A value of the share of W replaced by Fe is sought for which W (bcc) has a mean nearest-neighbour distance of 2.5941 Å, within 0.0100 Å. The mean nearest-neighbour distance is calculated with MACE-MPA-0 using MACE. Calculations are available only at the settings 0, 25, 50 and 75 %.

A first calculation is made at 25 %, with the result 2.6918 Å. As the result is too high and a single run does not indicate the direction, a second calculation is performed at 75 %, yielding 2.5267 Å. A straight line through the last two runs reaches the target at about 55 %. The nearest available setting, 50 %, gives 2.5896 Å. With this result inside the tolerance, the search is complete after three runs.

In the table below, each run is given in the order in which it was performed.

| share replaced (%) | mean nearest-neighbour distance (Å) |
|---|---|
| 25 | 2.6918 |
| 75 | 2.5267 |
| 50 | 2.5896 |